The aim is to find, among 10 crystals of space group P-31c, one whose band gap comes to 7.62 eV, within 0.30 eV. I ran PBE in Quantum ESPRESSO for one candidate at a time. The table below gives the known mean atomic mass of every candidate.

```
candidate	mean atomic mass (u)
Ag5HgSbO6	73.67
CaLiAlF6	20.89
K2TaNbO6	44.80
CaLiVF6	23.55
Au5HgSbO6	107.94
Cu5HgSbO6	56.62
Ti2O3	28.75
SrGeTeS6	53.36
Li2MnF6	20.31
LiMgAlF6	19.14
```

Earlier results show that, among crystals of space group P-31c, a higher mean atomic mass mostly goes with a smaller band gap. This guided which candidate I tried next.

First I calculated Cu5HgSbO6 and got 0.00 eV.

Too low. I picked Li2MnF6 next, with a lower mean atomic mass of 20.31 u, and obtained 2.47 eV.

The result was below the target, so the next run was LiMgAlF6, with its lower mean atomic mass of 19.14 u. It gave 7.62 eV.

With this result within the tolerance, the search is over after three runs, and this is the crystal I was after.